# Search over biaxial strain in the (001) plane for a prescribed density of HfTiIr2Si4 (Pm)

At which biaxial strain in the (001) plane does the density of HfTiIr2Si4 (Pm) come to 10.15 g/cm³ within 0.02 g/cm³? This was determined from a series of PET-MAD-S 1.6 calculations performed with UPET. Runs are available at -2, -1, 0, +1 and +2 % and at no other settings.

A calculation at 0 % gives a value of 10.07 g/cm³. The value obtained so far is too low. Since stretching a crystal usually lowers its density, the next run was made at -2 %, which gives 10.22 g/cm³.

A straight line through the last two runs reaches the target at about -1.1 %. The nearest available setting is -1 %, which gives 10.14 g/cm³. With the target of 10.15 g/cm³ now matched within the tolerance, the search ends after three runs.